# Determination of the pressure at which Ge3C5 (Cm) attains a specified volume per atom

Calculations with rev-vdW-DF2 in VASP 6.6.1 are used to establish the pressure that gives Ge3C5 (Cm) a volume per atom of 12.39 Å³, to within 0.05 Å³. Calculations are available only at the settings 0, 1.5, 3 and 6 GPa.

The search is begun at 0 GPa, where 12.74 Å³ is found. A value that is too high has been obtained up to this point. Given that pressure lowers the volume per atom, the next run is made at 1.5 GPa. The result is 12.38 Å³. The target of 12.39 Å³ is thus reached within the tolerance, and the search ends here. The exact target, 12.39 Å³, corresponds to about 1.46 GPa when the runs are interpolated.